## Finding the pressure at which C (diamond) reaches a target lattice parameter a

We determine at what pressure the lattice parameter a of C (diamond) comes to 3.5510 Å within a tolerance of 0.0010 Å. The calculations are carried out with PBEsol in Quantum ESPRESSO. Within the present set of calculations, the setting can take only the values 0, 2, 4 and 6 GPa, and values in between are not accessible.

We begin at 4 GPa, where the calculation yields 3.5434 Å. As the current result is too low and pressure usually shortens the lattice parameters, the search continues on the side this indicates, with 2 GPa. That run gives 3.5485 Å. The last step went in the right direction but not far enough, so we continue further to 0 GPa, which gives 3.5537 Å. Between the neighbouring settings 0 GPa and 2 GPa the result passes the target of 3.5510 Å, but neither lies within the tolerance, so no setting is found. The nearest is 2 GPa, which gives 3.5485 Å. A linear interpolation between the two results reaches the target at roughly 1.0 GPa.